Search among crystals of two elements for a target refractive index

This search runs through 12 crystals of two elements one at a time, calculating the refractive index with PBEsol in Quantum ESPRESSO 7.5, until one gives 2.9 within 0.1. The table lists the minimum direct gap of every candidate, taken from earlier calculations.

```
candidate	structure	minimum direct gap (eV)
GeO2	P3_121	3.43
LiI	CsCl type	2.15
CaTe	rock salt	2.45
SiO2	fluorite	1.91
CaF2	fluorite	7.50
Mg2C	antifluorite	1.51
WN2	P-6m2	1.41
MgF2	P3_121	6.59
RbBr	zinc blende	4.27
KBr	CsCl type	4.29
PbF2	fluorite	4.47
BeO	P4_2/mnm	7.14
```

Among crystals of two elements, a larger minimum direct gap has mostly gone with a lower refractive index in earlier results. The search uses this as a guide.

Run 1: SiO2, with a refractive index of 2.1.

This is too low, so the next candidate has a smaller minimum direct gap: WN2, with 1.41 eV. It gives 3.7.

A straight line through the last two results puts the target at a minimum direct gap of about 1.66 eV. Of the remaining candidates, Mg2C comes nearest (1.51 eV) and gives 3.0.

The crystal meets the criterion, so no further candidate is needed. Total: three runs.